The question addressed here is which of 10 crystals that contain germanium has a band gap of 6.0 eV, within 0.2 eV. The band gap is calculated with r2SCANh in VASP 6.6.1 for one candidate at a time. The geometries were not relaxed anew here, but taken from an earlier relaxation with r2SCAN. The search can draw on the mean atomic mass, known for every candidate and set out in the table below.

```
candidate     structure  mean atomic mass (u)
Si3GeO8            Pmmm                  23.7
ZnGeO3              R3c                  37.2
Ga2GeO5            C2/c                  36.5
Sc7Ga5Ge6O30         P1                  32.9
Au4GePb           I-4m2                 178.0
Ti3GeO8            Pmmm                  28.7
Sc2GeO5            C2/c                  30.3
Sc4Ga2Ge3O15         Cc                  32.4
Be2GeSnSb4          I-4                  87.1
Ge2PbTe3           Immm                 122.5
```

Among crystals that contain germanium, a higher mean atomic mass has mostly gone together with a smaller band gap in earlier results, which provides a guide for the search.

1. The search begins with Ge2PbTe3, whose band gap comes out as 0.9 eV.
2. With the value too low, the next choice is Si3GeO8, which has a lower mean atomic mass of 23.7 u and gives 6.0 eV.

This is accordingly the crystal that the search set out to find.